**Matching a required minimum direct gap within a set of crystals of space group R-3**

Among 13 crystals of space group R-3, one is sought whose minimum direct gap equals 1.55 eV within 0.09 eV. The candidates are calculated one after the other with PBE in SIESTA 5.4.2.

Earlier calculations give the following values of formation energy for the candidates.

| candidate | formation energy (eV/atom) |
|---|---|
| LiNbO3 | -2.6191 |
| La2ZnNiO6 | -2.2960 |
| ScGaO3 | -2.6877 |
| LaZn2SbO6 | -1.9057 |
| CaSc2SnO6 | -2.8544 |
| HfMoH2O6 | -1.8705 |
| LaCd2SbO6 | -1.7373 |
| Li16Sb2N8O | -0.6613 |
| La2ZnSnO6 | -2.4729 |
| MoSiH2O6 | -1.5277 |
| HfZnIn2O6 | -2.0380 |
| Ba2LaSbO6 | -2.5996 |
| HfWH2O6 | -1.9770 |

Among crystals of space group R-3, the minimum direct gap has in earlier results mostly fallen as the formation energy rises, and the search is guided accordingly.

1. The first candidate is ScGaO3, whose minimum direct gap comes out as 4.26 eV.
2. As the value exceeds the target, the next candidate should have a higher formation energy. This is MoSiH2O6, at -1.5277 eV/atom, which gives 1.56 eV.

As this agrees with the target value of 1.55 eV within the tolerance, this crystal is the one sought.